Which of these 9 films with (10-10) faces has an ionisation energy of 4.7 eV, to within 0.1 eV? We find out by calculating candidates one after another with PBEsol in GPAW.

The band gap for each candidate is already known from earlier calculations:

| candidate | crystal structure | film | band gap (eV) |
|---|---|---|---|
| LiNbS2(10-10) | P6_3/mmc | 5.8 Å | 0.15 |
| MgTe(10-10) | P6_3mc | 7.9 Å | 2.06 |
| ScAl2InO6(10-10) | P-3m1 | 11.2 Å | 1.91 |
| HgTe(10-10) | wurtzite | 15.9 Å | 0.23 |
| BaCl2(10-10) | – | 14 Å, Cl at the surface | 4.59 |
| SnO2(10-10) | P3_121 | 10.6 Å | 1.28 |
| MgZnCdTe3(10-10) | P6_3mc | 7.7 Å | 1.66 |
| CdS(10-10) | wurtzite | 7.2 Å | 1.57 |
| Cd3TeSe2(10-10) | – | 11 Å, Te at the surface | 0.74 |

Earlier results for films with (10-10) faces show that a larger band gap mostly goes with a higher ionisation energy. We use that to guide the choice.

We start with SnO2(10-10). Its ionisation energy is 7.7 eV. That is too high, so we move to a crystal with a smaller band gap: LiNbS2(10-10), at 0.15 eV. It gives 4.7 eV. So this is the one, and the search ends here.